## Picking out a crystal of wanted lattice parameter a from crystals with the half-Heusler structure that contain antimony

The goal is a lattice parameter a of 6.3127 Å, within 0.0300 Å, among 10 crystals with the half-Heusler structure that contain antimony. Each candidate is calculated in turn, using r2SCAN in the unnamed plane-wave code.

The table below lists the mean atomic mass of each candidate, which is already known.

```json
[
  {"candidate": "GdPtSb", "mean atomic mass (u)": 158.03},
  {"candidate": "GdNiSb", "mean atomic mass (u)": 112.57},
  {"candidate": "LuPtSb", "mean atomic mass (u)": 163.94},
  {"candidate": "ZnNiSb", "mean atomic mass (u)": 81.94},
  {"candidate": "TiCoSb", "mean atomic mass (u)": 76.19},
  {"candidate": "ScPtSb", "mean atomic mass (u)": 120.60},
  {"candidate": "MnCuSb", "mean atomic mass (u)": 80.08},
  {"candidate": "TbNiSb", "mean atomic mass (u)": 113.13},
  {"candidate": "DyNiSb", "mean atomic mass (u)": 114.32},
  {"candidate": "YPtSb", "mean atomic mass (u)": 135.25}
]
```

The choice is guided by earlier results for crystals with the half-Heusler structure that contain antimony: where the mean atomic mass is higher, the lattice parameter a is mostly larger as well.

First up is ScPtSb: 6.3522 Å. Too high. Moving to a lower mean atomic mass, we try TbNiSb (113.13 u) and get 6.3399 Å. That matches the target of 6.3127 Å, and the search among crystals stops here.